**Setting the lattice thermal conductivity at 300 K of BN (zinc blende) through the choice of pressure**

We seek the pressure at which the lattice thermal conductivity at 300 K of BN (zinc blende) reaches 909.51 W/(m K) within 9.00 W/(m K), using calculations with PET-MAD-S 1.6 in UPET 0.3.1. The accessible settings are limited to 0, 4, 8, 12 and 16 GPa.

We start at 0 GPa, which gives 859.67 W/(m K).

The first run, at the limit of the available settings, gave too low a value. Only the settings on one side are left, and 8 GPa is tried next: 952.56 W/(m K).

From a straight line through the last two results, the target lies at about 4.3 GPa. We run at 4 GPa, the nearest setting available, and obtain 907.14 W/(m K).

This lies within tolerance, so the search stops after three runs.